Our question is which of 14 crystals of three elements has an effective hole mass equal to 2.46 mₑ, within a tolerance of 0.08 mₑ. We answer it by calculating one candidate at a time, with r2SCAN in the unnamed plane-wave code.

We start from earlier calculations, which provide the band gap of each candidate. The following table summarizes them.

\begin{tabular}{lr}
\hline
candidate & band gap (eV) \\
\hline
VAg3O4 (I-42m) & 0.86 \\
VAg3O4 (C2/c) & 1.16 \\
Hf3Si3N8 (P-6) & 2.78 \\
Tl2SeS (Ima2) & 0.60 \\
Cd2P2O7 (C2/m) & 3.74 \\
NaAlO2 (P4\_12\_12) & 4.42 \\
HfSiO4 (I4\_1/amd) & 6.00 \\
ZnSiP2 (I-42d) & 1.55 \\
CaMg3C8 (Immm) & 2.39 \\
ScAlN2 (P-6m2) & 2.23 \\
HfGeO4 (C2/m) & 4.26 \\
Ca6SeS5 (P-62m) & 2.95 \\
TiSiO4 (R3m) & 4.19 \\
YGaO3 (R3c) & 4.67 \\
\hline
\end{tabular}

For crystals of three elements, earlier results suggest a simple rule: where the band gap is larger, the effective hole mass is mostly larger as well. We let this rule guide the search. We begin with ScAlN2. Its effective hole mass comes out as 0.40 mₑ. The result falls short of the target. Following the rule of thumb, we move to a larger band gap and calculate YGaO3, whose band gap is 4.67 eV. The result is 2.21 mₑ. We are below the target, so we look for a larger band gap. The choice falls on HfSiO4, with 6.00 eV, which gives 2.38 mₑ. Its value matches the target of 2.46 mₑ within the tolerance, so this crystal is the one we sought.